The aim is to find, among 13 crystals of space group R3m that contain arsenic, a crystal whose elastic constant C11 is 100.5 GPa to within 1.0 GPa. Candidates are calculated one after another using PBEsol in VASP. The table below lists the volume per atom of each candidate, taken from previous calculations.

```
candidate    volume per atom (Å³)
Al3GaSb2As2                  26.0
InBAs2                       20.4
Al3InAs4                     24.2
GaInAs2                      25.5
Al5SbAs4                     24.1
Ga2In2SbAs3                  26.9
AlCdAsSe                     25.2
InBAsN                       14.8
Mg2AsI                       31.2
AlIn4As2P3                   25.4
GaTlAsP                      24.8
GaCdAsSe                     25.2
Al3In2As2P3                  23.3
```

Earlier results for crystals of space group R3m that contain arsenic show that those with a larger volume per atom mostly have a lower elastic constant C11. This relation guides the choice of the next candidate.

The search starts with GaTlAsP, and the result is 109.1 GPa. The value lies above the target. Moving to a larger volume per atom, the next choice is GaInAs2 (volume per atom: 25.5 Å³), with the result 105.8 GPa. The last value being too high, Al3GaSb2As2 follows, with a larger volume per atom of 26.0 Å³. It returns 104.5 GPa. Since the value exceeds the target, the next candidate has a larger volume per atom. This is Ga2In2SbAs3 (26.9 Å³), which yields 99.8 GPa. This crystal therefore meets the requirement, and the search concludes after four runs.